Minimum direct gap screening of crystals of space group I-42m

We calculate the minimum direct gap of 10 crystals of space group I-42m one by one with PBE0 in VASP 6.6.1 until one lands within 0.10 eV of 3.51 eV. Earlier calculations supply the mean nearest-neighbour distance for every candidate. The table collects these values.

| candidate | mean nearest-neighbour distance (Å) |
|---|---|
| Mg2GaAuS4 | 2.35 |
| Mg2ScCuS4 | 2.40 |
| Mg2GaAgS4 | 2.36 |
| NaAlCd2Te4 | 2.73 |
| KMg2GaS4 | 2.42 |
| Cu2HgSnTe4 | 2.65 |
| Al4GeSb2Se | 2.53 |
| Cu2HgGeTe4 | 2.62 |
| AlCd2AuTe4 | 2.70 |
| Mg2AlAgSe4 | 2.47 |

Earlier results for crystals of space group I-42m show that a larger mean nearest-neighbour distance mostly goes with a smaller minimum direct gap. This guides the choice of the next candidate. We start with Mg2ScCuS4, which gives 4.16 eV. That is too high, so the next candidate has a larger mean nearest-neighbour distance: Mg2AlAgSe4, at 2.47 Å. It gives 3.57 eV. This crystal fits the target of 3.51 eV, and the search stops here.